# Biaxial strain in the (100) plane needed for a given density of Ta4Co7Cu (C2/m)

For Ta4Co7Cu (C2/m), the biaxial strain in the (100) plane is adjusted until the density comes to 12.83 g/cm³, within 0.01 g/cm³. The density is calculated with MACE-MPA-0 in MACE 0.3.16. Runs are available only at -1, -0.5, 0, +0.5 and +1 %.

Run one is at -1 % and gives 13.09 g/cm³. The last result was too high. The next setting was chosen on the side indicated by a known effect. That effect is that stretching a crystal usually lowers its density. With -0.5 %, the value is 13.03 g/cm³. A straight line through the last two runs reaches the target at about +1.17 %. The nearest available setting is +1 %. It gives 12.83 g/cm³. This value lies close enough to the target of 12.83 g/cm³. The search is complete.